### Target minimum direct gap of CrSi2 (P6_422) and the corresponding strain along [0001] under uniaxial stress

A minimum direct gap of 1.604 eV, within 0.005 eV, was sought for CrSi2 (P6_422) by varying the strain along [0001] under uniaxial stress. All runs were performed with HSE06 in VASP 6.6.1. The structures used had been relaxed beforehand with r2SCAN. Results can be obtained at -2.4, -1.2, 0, +1.2 and +2.4 %, and at no other settings.

The calculation at 0 %, the first of the series, gave 1.631 eV. The result exceeds the target. Since one run cannot indicate the direction, a further run was made at +1.2 %, which yielded 1.655 eV.

A straight line through the last two runs reaches the target at about -1.3 %. The nearest available setting, -1.2 %, gave 1.603 eV. As this falls within the tolerance, no further settings were examined.